### Finding a transverse speed of sound match among crystals of three elements

Which of 10 crystals of three elements has a transverse speed of sound of 2.81 km/s, within 0.10 km/s? Candidates are calculated one by one with PET-OMAD-S+D3(BJ) in UPET. Earlier calculations supply mean nearest-neighbour distance for all candidates, listed below.

```
candidate,structure,mean nearest-neighbour distance (Å)
YSc6N7,R-3m,2.24
AlGeP,P3m1,2.35
Ru4Si3Ge,R3,2.39
AlGa2Sb3,I-4m2,2.62
Mg3TeSe2,P6_3mc,2.57
YSc2N3,P-3m1,2.27
Ga3In2P5,R3m,2.38
Cd6SeS5,P-4m2,2.51
Be2SeS,I-42d,2.11
ZrSiC2,R3m,1.96
```

The choice follows a trend seen before in crystals of three elements. A larger mean nearest-neighbour distance there mostly means a lower transverse speed of sound. Starting with YSc6N7, the transverse speed of sound comes out as 5.90 km/s. The result is above target, so AlGa2Sb3, with a larger mean nearest-neighbour distance of 2.62 Å, is next. It gives 2.27 km/s. Linear estimate: mean nearest-neighbour distance near 2.56 Å. Mg3TeSe2, at 2.57 Å, is nearest among those left and gives 1.78 km/s. Mg3TeSe2 breaks the rule of thumb. Other factors besides mean nearest-neighbour distance matter here. Result too low. Next candidate Ga3In2P5, mean nearest-neighbour distance 2.38 Å, smaller than before. Result 2.83 km/s. Target met. This crystal ends the search after four runs.